The formation energy of 15 crystals that contain zinc is calculated one candidate at a time, with PBEsol in GPAW, until one reaches −0.681 eV/atom within 0.050 eV/atom. The candidates and their known mean atomic mass are as follows.

```
candidate,mean atomic mass (u)
Zn2AlAgS4 (I-42m),49.2
MgZnSe2 (I-42d),61.9
ZnGaNi2 (P4/mmm),63.1
BaZn2P2 (I4/mmm),66.0
ZnCu2GeS4 (I-42m),49.2
MgZn5O6 (P3m1),37.3
Li2Zn2AsP (P-4m2),41.8
Mg3ZnS4 (Cmmm),33.3
Zn3Cu3P4 (P-43m),51.1
MgZnCo4O8 (F-43m),32.4
ZnCd3S4 (Amm2),66.4
ZnRu2Ge (P4/mmm),85.0
Zn2SnO4 (spinel),44.8
Zn3SeS2 (P31m),56.5
ZnHgSeS (P4/mmm),94.3
```

Earlier results for crystals that contain zinc show that a higher mean atomic mass mostly goes with a higher formation energy. This guides the choice of candidates.

1. First candidate: ZnHgSeS. Its formation energy comes out as −0.238 eV/atom.
2. Too high. Next is a crystal with a lower mean atomic mass: ZnRu2Ge, at 85.0 u. It gives −0.129 eV/atom.
3. Against the rule of thumb, ZnRu2Ge moved the result away from the target. The mean atomic mass does not decide alone. To lower the result, we selected BaZn2P2, whose mean atomic mass of 66.0 u was lower, and obtained −0.683 eV/atom.

The target of −0.681 eV/atom is met by BaZn2P2, at −0.683 eV/atom, after three runs.